The question in this section is which of 10 crystals that contain fluorine has a maximum zone-centre phonon frequency without LO shift of 800.5 cm⁻¹, to within 20.0 cm⁻¹. The maximum zone-centre phonon frequency without LO shift was calculated one candidate at a time with LDA in SIESTA.

The table below lists the mean nearest-neighbour distance of each candidate, taken from earlier calculations.

| candidate | structure | mean nearest-neighbour distance (Å) |
|---|---|---|
| AgF | CsCl type | 2.524 |
| NaBrF | I4/mmm | 2.264 |
| ZnTlF3 | cubic perovskite | 2.190 |
| Cd3Br4F2 | I4/mmm | 2.390 |
| PdF2 | rutile | 2.052 |
| Ge2OF5 | C2/m | 1.841 |
| NiF2 | rutile | 1.944 |
| MgF2 | rutile | 1.959 |
| NaZnCO3F | P-6m2 | 1.618 |
| CoF2 | rutile | 1.955 |

Earlier results for crystals that contain fluorine show that those with a larger mean nearest-neighbour distance mostly have a lower maximum zone-centre phonon frequency without LO shift, and this was used to guide the choice of candidates.

The first candidate is NiF2, and its maximum zone-centre phonon frequency without LO shift comes out as 515.0 cm⁻¹. As this is too low, a crystal with a smaller mean nearest-neighbour distance was needed, and Ge2OF5, at 1.841 Å, gives 803.5 cm⁻¹. Since this is within the tolerance, the search ended here with the crystal that was being looked for, having needed two runs.